Among 8 crystals that contain zinc, a crystal with a minimum optical phonon frequency of 35 cm⁻¹, within 2 cm⁻¹, is sought. Candidates are calculated one after another with PET-OMat-S, using UPET.

The table below lists the volume per atom of each candidate, as obtained in earlier calculations.

<table>
<tr><th>candidate</th><th>volume per atom (Å³)</th></tr>
<tr><td>Mg3Zn2CdSe6 (P3m1)</td><td>26.32</td></tr>
<tr><td>ZnFeNiAg (Pmm2)</td><td>13.64</td></tr>
<tr><td>ScZnAu (Cmcm)</td><td>18.49</td></tr>
<tr><td>Zn3Mo (Cu3Au type)</td><td>14.46</td></tr>
<tr><td>LaZn2GaAs (P4/nmm)</td><td>20.56</td></tr>
<tr><td>La2ZnPd (P4/mmm)</td><td>25.90</td></tr>
<tr><td>ZnCo (P6/mmm)</td><td>14.52</td></tr>
<tr><td>MnZn3Te3Se (Amm2)</td><td>28.50</td></tr>
</table>

Earlier results for crystals that contain zinc show that those with a larger volume per atom mostly have a lower minimum optical phonon frequency. This guides the choice of candidates.

The first calculation concerns Zn3Mo. Its minimum optical phonon frequency comes out at 156 cm⁻¹. This is above the target, so a crystal with a larger volume per atom is taken next. The choice is MnZn3Te3Se, whose volume per atom is 28.50 Å³, and it gives 35 cm⁻¹. This satisfies the tolerance, so the crystal is the one sought. The search required two runs in total.